At which pressure does the volume per atom of MnTl4SnF12 (R-3m) reach 15.921 Å³, to within 0.200 Å³? Calculations with PBEsol in GPAW are used to find out. The choice of settings is limited to 0, 2, 4, 6 and 8 GPa, and no further values can be calculated.

A first calculation at 0 GPa yields 17.213 Å³.

The value so far is too high. Since pressure lowers the volume per atom, the next setting to try is 4 GPa, which gives 15.166 Å³.

A linear estimate from the last two runs puts the target at roughly 2.5 GPa. We therefore run at 2 GPa, the closest available setting, and obtain 15.983 Å³.

The result falls within the tolerance, so no further runs are needed. In all, three runs were made.